We seek, among 11 crystals that contain aluminium, one whose mean nearest-neighbour distance is 2.76 Å within 0.03 Å, calculating the mean nearest-neighbour distance of one candidate at a time with PBE in GPAW.

Already available for all candidates is the mean atomic mass:

<table>
<tr><th>candidate</th><th>structure</th><th>mean atomic mass (u)</th></tr>
<tr><td>AlIn3Sb4</td><td>P-43m</td><td>107.31</td></tr>
<tr><td>AlIn3Sb4</td><td>Pmm2</td><td>107.31</td></tr>
<tr><td>Al2O3</td><td>Cmcm</td><td>20.39</td></tr>
<tr><td>AlW</td><td>P4/mmm</td><td>105.41</td></tr>
<tr><td>NbAlO4</td><td>Cmmm</td><td>30.65</td></tr>
<tr><td>Cr3AlN</td><td>Pm-3m</td><td>39.40</td></tr>
<tr><td>Ta5AlC6</td><td>Pmmm</td><td>83.65</td></tr>
<tr><td>Al3NiAg2</td><td>P4/mmm</td><td>59.23</td></tr>
<tr><td>Al2GaP3</td><td>Imm2</td><td>36.10</td></tr>
<tr><td>Al4WMo</td><td>F222</td><td>64.62</td></tr>
<tr><td>LiYAlSi2</td><td>Imm2</td><td>35.80</td></tr>
</table>

Trend for crystals that contain aluminium from earlier results: higher mean atomic mass, mostly larger mean nearest-neighbour distance. The candidates are chosen accordingly. Starting with Al3NiAg2, the mean nearest-neighbour distance comes out as 2.66 Å. Below the target, so the choice moves to a higher mean atomic mass. Al4WMo (64.62 u) gives 2.65 Å. Result for Al4WMo: further from the target, against expectation from mean atomic mass. The search continues nonetheless. Since the last result is too low, the next candidate has a higher mean atomic mass: AlW, at 105.41 u, giving 2.72 Å. Too low, so a crystal with a higher mean atomic mass is next: AlIn3Sb4 (P-43m), with mean atomic mass 107.31 u. It gives 2.77 Å. This crystal is the one sought, and the search ends.